**The mean nearest-neighbour distance of crystals of three elements: a screening for a target value**

We seek a crystal with a mean nearest-neighbour distance of 2.27 Å, within 0.04 Å, among 11 crystals of three elements. Each candidate is calculated in turn with SevenNet-0, using SevenNet 0.13.0. For each candidate the mean atomic mass is known in advance, as listed below.

```
candidate         mean atomic mass (u)
ZrNbN2 (Pmmn)                       53
TaV3N4 (Pmm2)                       49
YAgAs2 (P4/nmm)                     87
TaMoC2 (P4/mmm)                     75
TiNiSi2 (Pmn2_1)                    41
Sr5P3O12 (P-1)                      36
Cr2NiS4 (spinel)                    42
NiCu2Se3 (P-6m2)                    70
ZnPb2Te3 (P-3m1)                   144
TiPbS3 (P4mm)                       70
TaSi2C3 (P3m1)                      46
```

Earlier results for crystals of three elements show that a higher mean atomic mass mostly goes with a larger mean nearest-neighbour distance. This trend guides the choice of candidates.

1. For the first candidate, TaV3N4, the mean nearest-neighbour distance is 2.11 Å.
2. The value falls short of the target, so the search moves to a higher mean atomic mass. The next candidate, TiPbS3, has 70 u. It yields 2.42 Å.
3. Fitting a straight line through the last two results points to a mean atomic mass of about 60 u. ZrNbN2 is the closest candidate left, at 53 u, and gives 2.26 Å.

This is the crystal that was looked for. No further candidate needs to be examined.